Looking for a density of 7.09 g/cm³ within 0.20 g/cm³ among 13 crystals of three elements, calculating one candidate at a time with SevenNet-l3i5+D3(BJ) in SevenNet.

Here is the mean atomic mass for every candidate, known before the search:

```
candidate         mean atomic mass (u)
CdSnO3 (R32)                     55.82
Si2GeN4 (Cc)                     26.40
AlNO4 (I-4)                      17.50
Bi4SeS5 (Pm)                    107.52
ZnSnO3 (C2/m)                    46.42
ScInO3 (P3m1)                    41.55
Sc4InN5 (I4/mmm)                 36.47
HgSb2O6 (P-31m)                  60.01
SnSeS (Cm)                       76.58
GaInAs2 (P3m1)                   83.60
MgGeN2 (P3m1)                    31.24
Y3SbO6 (R3)                      48.45
SiGeS4 (P-4m2)                   38.16
```

For crystals of three elements, past results show mean atomic mass and density mostly rising together: a higher mean atomic mass, a higher density. That steers the search. Run 1 is SnSeS, and the density comes out as 5.20 g/cm³. That falls short. Trying a higher mean atomic mass with Bi4SeS5 (107.52 u) gives 6.97 g/cm³. So this crystal is the one the search was after. Done after two runs.